This entry tracks a search for the biaxial strain in the (001) plane that brings the minimum direct gap of Ca3SiSe (Imma) to 0.97 eV, within 0.01 eV, using HSE06@PBE calculations in GPAW. Be aware that the structures were not relaxed with the same method. The relaxation was done earlier with r2SCAN. Calculations are available only at the following settings: -3, -2, -1 and 0 %.

A first calculation at 0 % yields 1.03 eV. The first run sat at one end of the available settings and its value came out too high. That leaves only the settings on one side, so the next run uses -2 %, which gives 0.91 eV. A straight-line estimate through the last two runs lands at about -1.0 %. Since -1 % is the nearest available setting, that was run next, giving 0.97 eV. This is within the tolerance of the target, so the search stops here after three runs.